**Dependence of the minimum direct gap of CeO2 (fluorite) on pressure**

Aim: to find the pressure at which the minimum direct gap of CeO2 (fluorite) reaches 2.100 eV, within 0.004 eV. Method: LDA calculations in FLEUR. The crystal structures had been relaxed beforehand with PBEsol. The available settings are limited to 0, 2, 4 and 6 GPa, and each run uses one of these.

Starting at 0 GPa, the calculation yields 2.069 eV.

Since the result at the extreme setting was already too low, the search continues on the one remaining side with 2 GPa, which gives 2.099 eV. The value is within the tolerance, which ends the search after two runs.